This search targets a lattice parameter a of 3.2918 Å, within 0.0100 Å, for W (bcc), varying the share of W replaced by Au. All runs use PBE in GPAW. Calculations are available only at the following settings: 0, 25, 50, 75 and 100 %.

Run 1 is made at 0 % and gives 3.1821 Å. The first run used the extreme setting at one end of the available range, and its value was already too low. Only settings on one side of it could therefore raise the value, and the next run used 25 %, which gave 3.2145 Å.

A straight line through the last two runs reaches the target at about 85 %. The nearest available setting is 75 %, which gives 3.2681 Å. Linear estimation from the last two runs places the target near 97 %. The closest available setting, 100 %, gives 3.3192 Å. Neither 75 % nor 100 % gives a result within the tolerance of the target value, although the target of 3.2918 Å lies between their results and no setting lies between them. The best available result is 3.2681 Å, at 75 %. By linear interpolation, the target would be reached near 87 %.

The table below lists all runs described above, in the order in which they were made.

```
share replaced (%)   a (Å)
0                   3.1821
25                  3.2145
75                  3.2681
100                 3.3192
```